We search among 9 crystals of space group F-43m for a crystal with a degree of spin polarisation near the Fermi level of 17.3 %, within 3.0 %. We calculate the degree of spin polarisation near the Fermi level for one candidate at a time with PBEsol in SIESTA.

The following table gives the known mean atomic mass of each candidate.

```
candidate   mean atomic mass (u)
InCoNiCu                   74.00
FePd2Pt                   115.94
BeCoNiGe                   49.82
RbKRhF6                    37.94
SrCaFeBiO6                 48.85
AlCoAgPt                   97.22
AlCoNiCu                   52.04
GaCoNiCu                   62.72
TaNbCo4                    84.93
```

The choice of candidates follows a trend seen in earlier results for crystals of space group F-43m. In these, a higher mean atomic mass usually comes with a lower degree of spin polarisation near the Fermi level.

1. Our first calculation, for AlCoAgPt, gives 48.0 %.
2. The result lies above the target, which points to FePd2Pt with its higher mean atomic mass of 115.94 u. It yields 18.9 %.

The value matches the target of 17.3 % within the tolerance, so this crystal ends the search after two runs.